Calculations with PBE in the unnamed code are used to find, among 10 crystals of space group Cm that contain phosphorus, one whose Young's modulus equals 98.9 GPa within 1.0 GPa. One candidate is calculated at a time. Earlier calculations give the following values of mean nearest-neighbour distance for the candidates.

```json
[
  {"candidate": "Ca2Be4AsP3", "mean nearest-neighbour distance (Å)": 2.368},
  {"candidate": "Al3GaIn2P6", "mean nearest-neighbour distance (Å)": 2.408},
  {"candidate": "Al5InAs5P", "mean nearest-neighbour distance (Å)": 2.454},
  {"candidate": "Al2Ga4As3P3", "mean nearest-neighbour distance (Å)": 2.413},
  {"candidate": "Al3InSb2P2", "mean nearest-neighbour distance (Å)": 2.491},
  {"candidate": "K4Na2Al2AsP3", "mean nearest-neighbour distance (Å)": 2.813},
  {"candidate": "Al2AsP", "mean nearest-neighbour distance (Å)": 2.409},
  {"candidate": "Al4SbAs2P", "mean nearest-neighbour distance (Å)": 2.458},
  {"candidate": "AlInP2", "mean nearest-neighbour distance (Å)": 2.429},
  {"candidate": "Al6SbAs3P2", "mean nearest-neighbour distance (Å)": 2.445}
]
```

In earlier results for crystals of space group Cm that contain phosphorus, the Young's modulus was mostly lower when the mean nearest-neighbour distance was larger. This tendency is used to select among the candidates.

The first candidate is Al5InAs5P, with a Young's modulus of 96.0 GPa.

Too low, so the search moves to a smaller mean nearest-neighbour distance. Al6SbAs3P2, with 2.445 Å, gives 96.9 GPa.

This result is too low. A crystal with a smaller mean nearest-neighbour distance is therefore next. This is AlInP2, with a mean nearest-neighbour distance of 2.429 Å. It gives 97.5 GPa.

Since the result is below target, Al2Ga4As3P3 is chosen for its smaller mean nearest-neighbour distance of 2.413 Å. It gives 109.0 GPa.

The search ended without a match. Taken together, the results so far and the search rule place the wanted crystal at a mean nearest-neighbour distance between 2.413 Å and 2.429 Å, but none of the untried candidates falls in that range. The closest result was that of AlInP2, at 97.5 GPa.